For GaSb (I-4m2), we search for the strain along [110] under uniaxial stress that brings the density to 7.235 g/cm³, within 0.004 g/cm³. Each run uses LDA in GPAW. The available runs use -2.25, -1.5, -0.75 and 0 %, and nothing lies in between.

We start at 0 % and obtain 7.176 g/cm³. So far the value is too low. We know that stretching a crystal usually lowers its density. This points to −1.5 % as the next setting, and it yields 7.236 g/cm³. This meets the target of 7.235 g/cm³ within the tolerance, after two runs in total. Between the runs, the value would equal 7.235 g/cm³ exactly at about −1.475 %.